# Which share of Cd replaced by Mg brings CdO (rock salt) to the set longitudinal speed of sound

The question is at which share of Cd replaced by Mg the longitudinal speed of sound of CdO (rock salt) comes to 4.3 km/s, within 0.2 km/s. It is settled by CHGNet 0.3.0 calculations run in the chgnet package. Possible settings: 0, 25, 50, 75 and 100 % only.

Starting at 50 %: 6.0 km/s. Too high, with no direction known from one run. Second run at 0 %: 4.4 km/s. The search ends with this run, as the result lies within the tolerance.